## The volume per atom of Cu3Ag3Sn2 (Pm) as a function of biaxial strain in the (001) plane

We seek the biaxial strain in the (001) plane for which the calculated volume per atom of Cu3Ag3Sn2 (Pm) equals 16.117 Å³ within 0.007 Å³. All runs use PET-OMAD-S in UPET. For this question, the available settings are -0.75, 0, +0.75 and +1.5 % only.

The search starts at 0 %. The result there is 16.070 Å³. So far the value is too low. It is known that stretching a crystal usually gives it more volume. The search therefore moves to +0.75 %, with the result 16.116 Å³. This meets the target of 16.117 Å³ within the tolerance. The search is complete.